**TaVCN (P31m): finding the strain along [11-20] under uniaxial stress that gives the wanted volume per atom**

For TaVCN (P31m), which strain along [11-20] under uniaxial stress gives a volume per atom of 10.17 Å³? A result within 0.01 Å³ counts. We find out with r2SCAN in VASP. The calculations can be done at -1.5, -0.75, 0, +0.75 and +1.5 %. No other settings are available.

The first try is at 0 %, and it gives 10.08 Å³. With the value too low, we look to what we know: stretching a crystal usually gives it more volume. This points to +1.5 %, which gives 10.17 Å³. This is close enough to the target of 10.17 Å³, and we stop after two runs.